For MoTeS (single layer), the strain along a shortest lattice vector under uniaxial stress is sought at which the band gap comes to 1.054 eV, with a tolerance of 0.002 eV. The runs are PBEsol calculations performed in SIESTA 5.4.2. Only the settings -2, -1, 0, +1 and +2 % are accessible to the calculations.

A first calculation at 0 % gives 1.040 eV.

The first result lies below the target, but the direction in which to proceed cannot be inferred from one run. At +2 %, the value is 0.905 eV.

The last step was in the wrong direction. A run on the other side, at −1 %, yields 1.053 eV.

This value meets the target of 1.054 eV within the tolerance, and no further run is needed.